The aim was to find the biaxial strain in the (100) plane for which YSc4N5 (Immm) has a volume per atom of 12.022 Å³, to a tolerance of 0.030 Å³. Calculations were carried out with PBE in VASP 6.6.1. Runs are available at -3, -2, -1 and 0 % and at no other settings.

We began at 0 %, which yielded 12.198 Å³. The next setting, -2 %, was selected on physical grounds: the value so far was too high, and stretching a crystal usually gives it more volume. This run gave 11.832 Å³. A straight line through the last two points reaches the target at about -1.0 %. The nearest available setting is -1 %, which gave 12.013 Å³. With this value inside the tolerance, the search was concluded.